Target: a minimum direct gap of 6.998 eV, within 0.300 eV. Candidates: 10 crystals that contain lithium. Each is calculated with HSE06 in PySCF 2.15.1, one at a time. All structures had first been relaxed using PBEsol. The table below gives the known mean atomic mass for each candidate.

| candidate | mean atomic mass (u) |
|---|---|
| Li3Bi (Fm-3m) | 57 |
| LiCl (wurtzite) | 21 |
| Li4BrN (P-43m) | 20 |
| LiAgSe (half-Heusler) | 65 |
| LiAgTe (half-Heusler) | 81 |
| CaLiF3 (cubic perovskite) | 21 |
| NaLiTe (P4/nmm) | 53 |
| Li2Se (antifluorite) | 31 |
| LiAgS (half-Heusler) | 49 |
| LiI (CsCl type) | 67 |

For crystals that contain lithium, a higher mean atomic mass mostly goes with a smaller minimum direct gap. The choice of candidate follows this.

1. A first calculation on NaLiTe gives 3.054 eV.
2. Too low. Next is LiCl, whose mean atomic mass is lower at 21 u. The result is 7.194 eV.

This is the crystal sought. The search ends after two runs.